The question considered here is at which pressure the density of Zr2SN2 (P-3m1) reaches 5.784 g/cm³, to within 0.010 g/cm³. It is answered by calculations with PBEsol in Quantum ESPRESSO 7.5. Only the settings 0, 2, 4 and 8 GPa are accessible to calculation.

The first run, at 2 GPa, gives 5.727 g/cm³. The next run uses 4 GPa and gives 5.790 g/cm³. This setting was chosen because the value so far was too low, and pressure raises the density.

The deviation from the target is within the tolerance, and the search ends here. Interpolated between the runs, the exact target of 5.784 g/cm³ lies at approximately 3.81 GPa.